GeSb2Te3S (Cm): reaching a set lattice parameter c by adjusting share of Ge replaced by Sn

This part concerns GeSb2Te3S (Cm). Using rVV10 calculations in the unnamed plane-wave code, I search for the share of Ge replaced by Sn at which its lattice parameter c is 13.96 Å, give or take 0.01 Å. My runs are restricted to 0, 33.3, 66.7 and 100 %.

I started at 33.3 %, which gives 14.04 Å. The value is too high so far. With only one point the direction is unknown, so next I calculated at 0 % and got 13.96 Å. Since this is within the tolerance, no further runs were needed.